We ask at which strain along [001] under uniaxial stress the mean nearest-neighbour distance of NaLaHf2O6 (I-42m) reaches 2.164 Å, within 0.001 Å, and answer this with calculations using PBEsol in VASP 6.6.1. We restrict the runs to -1, 0, +1 and +2 %, and no intermediate settings are computed.

A first run at 0 % returns 2.155 Å. The search now has a value that is too low. Because stretching a crystal usually moves its atoms apart, it turns to +2 %, and this run produces 2.164 Å. With this result inside the tolerance, the search concludes.